## Dependence of the density of Pd4Se3S5 (R3) on biaxial strain in the (0001) plane

The question addressed here is at which biaxial strain in the (0001) plane the density of Pd4Se3S5 (R3) comes to 6.06 g/cm³ within 0.01 g/cm³. Calculations with PBE in CP2K provide the answer. Runs can be carried out at -1.6, -0.8, 0, +0.8 and +1.6 %, and at no other setting.

At 0 %, the initial run gives 6.01 g/cm³. Physical reasoning fixes the next step. The present value is too low, and stretching a crystal usually lowers its density, so the search continues with −1.6 %, giving 6.10 g/cm³. A straight line through the last two runs reaches the target at about −0.89 %. The nearest available setting is −0.8 %, which gives 6.06 g/cm³. The target of 6.06 g/cm³ is thereby met within the tolerance, and the search ends after three runs.